To find which of 11 crystals that contain gallium reaches an elastic constant C13 of 24.8 GPa within 2.0 GPa, the elastic constant C13 is calculated for one candidate after another with PET-OMat-S in UPET. Previously calculated volume per atom for each candidate:

| candidate | volume per atom (Å³) |
|---|---|
| YScGaN3 (P3m1) | 11.991 |
| MnGa2GeO6 (P-6m2) | 11.475 |
| GaIn5As3P3 (P3m1) | 27.083 |
| BaGa4Cu3 (P4/mmm) | 19.335 |
| YGa2Ni2C (I4/mmm) | 15.252 |
| Ga4InSb4As (R3m) | 30.085 |
| GaTlAs2 (P4/mmm) | 22.674 |
| Ti3Ga (P6_3/mmc) | 16.364 |
| Al3Ga2InSb6 (P3m1) | 31.203 |
| Ga7SbAs6 (I-4m2) | 24.678 |
| Ga2Co (P4/mmm) | 14.646 |

In earlier results for crystals that contain gallium, the elastic constant C13 is mostly lower when the volume per atom is larger. This is used to choose the next candidate.

First calculated: YGa2Ni2C, at 81.1 GPa. Too high. The next choice is Ga4InSb4As, whose volume per atom is larger at 30.085 Å³. It yields 21.8 GPa. To bring the value up, GaIn5As3P3 is taken next, with a smaller volume per atom of 27.083 Å³. It gives 25.7 GPa. This meets the target: GaIn5As3P3, with 25.7 GPa.